# LiBr (NiAs type) with the biaxial strain in the (10-10) plane varied to match a required minimum direct gap

Using PBE in VASP, we searched for the biaxial strain in the (10-10) plane at which the minimum direct gap of LiBr (NiAs type) equalled 5.02 eV within 0.01 eV. The available settings were -3, -2, -1 and 0 %, and no calculations were made between or beyond them.

Starting at 0 %, we found 4.91 eV. With the first run at the end of the available range and its result too low, every remaining candidate lay on one side. We took -1 % next and obtained 4.97 eV. The linear estimate from the last two runs was about -1.8 %. The closest setting available was -2 %, and it gave 5.02 eV. The result was close enough to 5.02 eV, within the tolerance, and the search stopped here.